### Results of the change in volume per atom search over chlorine-doped crystals

To find which of 12 chlorine-doped crystals reaches a change in volume per atom of 3.5 % (within 0.2 %), I calculated candidates one after the other using r2SCAN in the unnamed code.

Earlier calculations already give the distance to the site's neighbours of every candidate, listed below.

```
candidate  crystal structure                      defect  mean distance to neighbours (Å)
HgSe             zinc blende  Cl-doped, cell of 32 atoms                            2.942
ThSiS                 I4/mmm  Cl-doped, cell of 30 atoms                            2.998
Al4SeC2S                 I-4  Cl-doped, cell of 64 atoms                            2.571
SiC              zinc blende  Cl-doped, cell of 54 atoms                            2.344
Sc2AlGaO6                 Cm  Cl-doped, cell of 40 atoms                            2.514
Mg2ZnCdO4             P4/mmm  Cl-doped, cell of 32 atoms                            2.445
Pd3Se4              I4_1/amd  Cl-doped, cell of 28 atoms                            2.612
Mg4P2Se               P4/mmm  Cl-doped, cell of 28 atoms                            2.717
HfWN2                  P-6m2  Cl-doped, cell of 36 atoms                            2.370
BaLa2PdO5             P4/mbm  Cl-doped, cell of 36 atoms                            2.327
Pb3TeS2                P-3m1  Cl-doped, cell of 24 atoms                            3.225
BaScCuSe3               Cmcm  Cl-doped, cell of 36 atoms                            2.831
```

For chlorine-doped crystals, previous results suggest that the distance to the site's neighbours and the change in volume per atom mostly move in opposite directions. Candidates with a larger distance to the site's neighbours should therefore have a smaller change in volume per atom, and I chose on that basis. I started with Cl-doped Mg2ZnCdO4, which gave 6.0 %. That is too high, so the next candidate needed a larger distance to the site's neighbours: Cl-doped BaScCuSe3, with 2.831 Å. It gave 0.2 %. Drawing a straight line through the last two points suggests a distance to the site's neighbours of roughly 2.611 Å. The closest remaining candidate is Cl-doped Pd3Se4, at 2.612 Å, which gave 0.1 %. Against the rule of thumb, Cl-doped Pd3Se4 took the result further from the target, which shows that the distance to the site's neighbours isn't all that matters. To bring the value up, I chose Cl-doped Sc2AlGaO6, with a smaller distance to the site's neighbours of 2.514 Å, and it gave 3.5 %. That matches the target of 3.5 %, so the search among the crystals ended here after four runs.